We looked for a crystal with a formation energy of -0.6977 eV/atom, give or take 0.0700 eV/atom, among 10 crystals that contain zirconium. Candidates were calculated one by one with PBE in VASP. Earlier calculations have already provided the volume per atom for all candidates. They are:

```
candidate,volume per atom (Å³)
Zr4Hf3Sn (Pmm2),22.81
ZrHfC2 (P-6m2),12.78
Li4ZrHfO6 (C2),10.26
ZrHfTi2Si4Ge4 (C2),16.28
ZrNbGe2O6 (Amm2),14.13
Zr3HfTi2N6 (Amm2),11.36
ZrPtSi2 (Pmn2_1),15.93
ZrMoH2O6 (R-3),9.29
Zr6BiSb (P-6m2),22.65
ZrTiN (Cmmm),14.29
```

In earlier results for crystals that contain zirconium, the ones with a larger volume per atom have mostly had a higher formation energy too. We use this to pick the next candidate.

A first calculation for ZrNbGe2O6 gives a formation energy of -2.0712 eV/atom. The result is below the target, so the next candidate should have a larger volume per atom. Zr6BiSb, with 22.65 Å³, comes out at -0.2886 eV/atom. Since that is too high, we pick ZrHfTi2Si4Ge4, whose volume per atom is smaller at 16.28 Å³. Its result is -0.4575 eV/atom. Too high. We move to a smaller volume per atom and try ZrTiN (14.29 Å³), which gives -1.2717 eV/atom. A linear estimate from the last two results points to a volume per atom of about 15.69 Å³. The closest remaining candidate is ZrPtSi2, at 15.93 Å³, and it gives -0.7135 eV/atom. This is the crystal the search was after, found after five runs.